## Picking a crystal by its Debye temperature among crystals that contain silicon

Target: a Debye temperature of 786.91 K, with a tolerance of 20.00 K, from a pool of 10 crystals that contain silicon. We calculate candidates one by one with PBE in VASP. For each candidate, the volume per atom is already known from earlier calculations, as listed here.

```
candidate         volume per atom (Å³)
SiTeO4 (Cmmm)                   11.241
CeNi2SiGe (I4mm)                16.137
ZrSiTe (P4/nmm)                 23.112
Si5Ge (P3m1)                    20.909
ZrTaSi2 (Pmmm)                  16.947
WSiC2 (R3m)                     11.776
Mg2TiSiO6 (R3)                   9.741
SiC7 (P-43m)                     6.920
Si2CO6 (C2)                     10.694
Na2CdSi (F-43m)                 21.157
```

Among crystals that contain silicon, a larger volume per atom has mostly gone with a lower Debye temperature in earlier results. That guides which candidate we try.

We start with SiC7: 1711.33 K.

That is too high, so the next pick has a larger volume per atom: Si5Ge, at 20.909 Å³. It gives 554.07 K.

A straight line through the last two results puts the target at a volume per atom of about 18.094 Å³. The nearest remaining candidate is ZrTaSi2, at 16.947 Å³, and it gives 372.28 K.

Against the rule of thumb, ZrTaSi2 landed further from the target. The volume per atom clearly is not the whole story, so we keep going. Since that is too low, we choose WSiC2, with a smaller volume per atom of 11.776 Å³, and obtain 543.00 K.

Below the target, so a smaller volume per atom is next: Mg2TiSiO6 with 9.741 Å³. Result: 785.62 K.

The search stops with this crystal, since it is the one we were looking for.